The task is to find the share of Ge replaced by P at which Ge4Sn (C2/m) has a density of states near the Fermi level of 0.125 states/eV per atom, to within 0.005 states/eV per atom. Calculations with PBE, performed in the unnamed plane-wave code, provide the answer. Only the settings 0, 4.17, 6.25 and 12.5 % can be used in the calculations.

We begin at 12.5 % and obtain 0.166 states/eV per atom. An initial value above the target, obtained at the limit of the range, left settings on only one side to try. Next was 4.17 %: 0.126 states/eV per atom. With this value the target of 0.125 states/eV per atom is met within the tolerance, and the search is finished.